Goal: a minimum direct gap of 2.686 eV, within 0.100 eV, among 11 crystals that contain aluminium. The minimum direct gap comes from mBJ calculations in VASP, one candidate at a time. Before these calculations, all structures were relaxed with PBEsol.

The mean atomic mass of each candidate is already known and is listed below.

\begin{tabular}{lrr}
\hline
candidate & structure & mean atomic mass (u) \\
\hline
Al5Sb3As2 & I-4m2 & 65.0 \\
AlGaIn2N4 & R3m & 47.8 \\
SrAl2SnO6 & R32 & 35.6 \\
Y2AlGaO6 & P-6m2 & 37.1 \\
AlGaCdS4 & I-4 & 48.2 \\
AlBiO4 & P-42\_1m & 50.0 \\
AlInO3 & R-3c & 38.0 \\
Al2InSbP2 & I-4m2 & 58.7 \\
ZnAlInO4 & R3m & 38.7 \\
TaAlPb2O6 & P4/mmm & 71.8 \\
AlGaIn2Te6 & P1 & 109.2 \\
\hline
\end{tabular}

The choice is guided by earlier results for crystals that contain aluminium. In these, crystals with a higher mean atomic mass mostly have a smaller minimum direct gap.

Al2InSbP2 is calculated first and gives 1.638 eV. Below target. The next choice is AlInO3, with a lower mean atomic mass of 38.0 u, giving 3.874 eV. A linear estimate from the last two results gives a mean atomic mass of about 49.0 u. The closest remaining candidate is AlGaCdS4 (48.2 u). Its result is 3.724 eV. Above target. The next choice is AlBiO4, with a higher mean atomic mass of 50.0 u, giving 1.651 eV. Summary after four runs: the search found no crystal. With 2.686 eV as the target, the search rule and the results in hand place the wanted mean atomic mass between 48.2 u and 50.0 u, and no remaining candidate has a value there. The closest result was 1.651 eV, for AlBiO4.